## A search over strain along [001] under uniaxial stress for a target volume per atom in ScInN2 (P4/mmm)

This protocol describes a search for the strain along [001] under uniaxial stress at which the volume per atom of ScInN2 (P4/mmm) equals 11.677 Å³ within 0.005 Å³. All runs use LDA in VASP 6.6.1. The runs can only be carried out at the following settings: -1, -0.5, 0, +0.5 and +1 %.

The starting point is 0 %, with a result of 11.651 Å³. Known from physics: stretching a crystal usually gives it more volume. With the current value too low, the search moves to +0.5 % and obtains 11.678 Å³.

This lies within the tolerance around the target of 11.677 Å³, so the search ends after two runs. An interpolation between the runs places the exact value of 11.677 Å³ at about +0.481 %.